# Screening crystals of space group Cmcm by formation energy

Which of 12 crystals of space group Cmcm has a formation energy of -0.6911 eV/atom, within 0.0800 eV/atom? The formation energy is calculated for one candidate at a time, with r2SCAN in the unnamed plane-wave code. Earlier calculations give the mean nearest-neighbour distance of each candidate. The table lists them.

```json
[
  {"candidate": "Ti2Nb", "mean nearest-neighbour distance (Å)": 2.76},
  {"candidate": "LaSi", "mean nearest-neighbour distance (Å)": 2.83},
  {"candidate": "Al4O5", "mean nearest-neighbour distance (Å)": 1.82},
  {"candidate": "Ti2Ta", "mean nearest-neighbour distance (Å)": 2.77},
  {"candidate": "NiMoO4", "mean nearest-neighbour distance (Å)": 1.81},
  {"candidate": "V3GeN", "mean nearest-neighbour distance (Å)": 2.10},
  {"candidate": "TaAgS3", "mean nearest-neighbour distance (Å)": 2.49},
  {"candidate": "Sc3AlGaN5", "mean nearest-neighbour distance (Å)": 2.12},
  {"candidate": "YAl2N3", "mean nearest-neighbour distance (Å)": 1.98},
  {"candidate": "Ti2V", "mean nearest-neighbour distance (Å)": 2.64},
  {"candidate": "VBiSe4", "mean nearest-neighbour distance (Å)": 2.34},
  {"candidate": "Th3Cd5", "mean nearest-neighbour distance (Å)": 3.04}
]
```

Among crystals of space group Cmcm, a larger mean nearest-neighbour distance mostly goes with a higher formation energy. Earlier results show this. We use it to pick the next candidate.

Candidate one is NiMoO4. Its calculated formation energy is -1.8263 eV/atom. Too low. We move to a larger mean nearest-neighbour distance and pick TaAgS3 (2.49 Å). The result is -0.8214 eV/atom. By a straight line through the last two points, the target needs a mean nearest-neighbour distance near 2.58 Å. Ti2V is closest, at 2.64 Å, and gives 0.1114 eV/atom. The search ends here without a match. From the results so far and the rule behind the search, the wanted crystal should have a mean nearest-neighbour distance between 2.49 Å and 2.64 Å. None of the untried candidates falls in that range. The closest result came from TaAgS3, at -0.8214 eV/atom.